### The work function of films with (10-10) faces that contain silicon: a screening study

Which of 12 films with (10-10) faces that contain silicon has a work function of 5.040 eV, within 0.040 eV? We calculate the work function with PBEsol in GPAW 26.7.0, one candidate at a time.

Earlier calculations provide the mean nearest-neighbour distance of all candidates, listed here.

| candidate | crystal structure | film | mean nearest-neighbour distance (Å) |
|---|---|---|---|
| YAgSi(10-10) | P-62m | 12.0 Å | 2.7272 |
| Fe5Si2Ge3(10-10) | – | 7 Å, Si at the surface | 2.3714 |
| SiC(10-10) | NiAs type | 12.4 Å | 2.0002 |
| Si2GeC(10-10) | P6_3mc | 11.8 Å | 2.0237 |
| Ta3Nb3Si2C4(10-10) | – | 8 Å, Si at the surface | 2.2548 |
| TaSiC2(10-10) | P6_3mc | 11.1 Å | 1.9219 |
| Mg2Cu3Si(10-10) | P6_3/mmc | 8.6 Å | 2.5210 |
| VPtSi(10-10) | P6_3/mmc | 14.6 Å | 2.3989 |
| MoSiC2(10-10) | P6_3mc | 13.4 Å | 1.9003 |
| HfSi(10-10) | NiAs type | 6.4 Å | 2.6432 |
| Fe2Si(10-10) | P-3m1 | 10.1 Å | 2.3424 |
| W3Mo3Si2Ge4(10-10) | – | 8 Å, Si at the surface | 2.4918 |

We can use a trend from earlier results for films with (10-10) faces that contain silicon: those with a larger mean nearest-neighbour distance mostly show a smaller work function.

Starting with HfSi(10-10), we obtain 4.499 eV.

The result is too low. Going to a smaller mean nearest-neighbour distance leads us to VPtSi(10-10) (mean nearest-neighbour distance 2.3989 Å), with a result of 5.064 eV.

This matches the target of 5.040 eV within the tolerance, so this crystal is the one we were looking for, found after two runs.